# A search among films that contain tellurium for a given electron affinity

Which of 12 films that contain tellurium has an electron affinity of 3.84 eV, within 0.05 eV? The electron affinity is calculated for one candidate at a time, with PBE in GPAW 26.7.0. All structures come from an earlier relaxation with LDA. We start from known values of the band gap. Earlier calculations give them for all candidates, as listed below.

| candidate | crystal structure | film | band gap (eV) |
|---|---|---|---|
| SnPbTe2(11-20) | R-3m | 8.9 Å | 0.577 |
| GaInTe2(11-20) | R-3m | 4.2 Å | 0.427 |
| ScIn3Te2S2(100) | – | 8 Å, S at the surface | 0.910 |
| Bi2TeO2(100) | I4/mmm | 7.9 Å | 0.597 |
| ScIn3Te2Se2(100) | – | 8 Å, Se at the surface | 0.858 |
| ZnCd2Te2Se(010) | Imm2 | 10.9 Å | 1.244 |
| HgZnTe2(11-20) | R3m | 8.8 Å | 1.244 |
| ScIn3Te4(100) | – | 8 Å, Te at the surface | 0.636 |
| Mg2CdHg2Te3S2(010) | Cm | 6.5 Å | 1.736 |
| CdTe(10-10) | wurtzite | 15.7 Å | 1.238 |
| GaIn3Te4(100) | I-42m | 4.1 Å | 0.395 |
| MgCdTe2(11-20) | P3m1 | 9.1 Å | 2.188 |

Among films that contain tellurium, a larger band gap mostly goes with a smaller electron affinity. This follows from earlier results and guides the search. The first candidate is Mg2CdHg2Te3S2(010). Its electron affinity comes out at 3.74 eV. The result is below the target. The next choice is ZnCd2Te2Se(010), with a smaller band gap of 1.244 eV. It gives 3.85 eV. The value fits the target within the tolerance. The search ends after two runs.